**Pressure that gives Ru (hcp) the wanted mean nearest-neighbour distance**

Calculations with PBEsol in the unnamed code are used to find a suitable pressure for Ru (hcp). The target is a mean nearest-neighbour distance of 2.621 Å. The tolerance is 0.001 Å. Calculations are restricted to the settings 0, 2.5, 5, 7.5 and 10 GPa.

A first calculation is made at 0 GPa. It returns 2.632 Å.
The current value is too high. It is known that pressure usually brings the atoms closer together. The search therefore moves to 5 GPa, which gives 2.621 Å.
The target of 2.621 Å is reached within the tolerance. The search stops after two runs.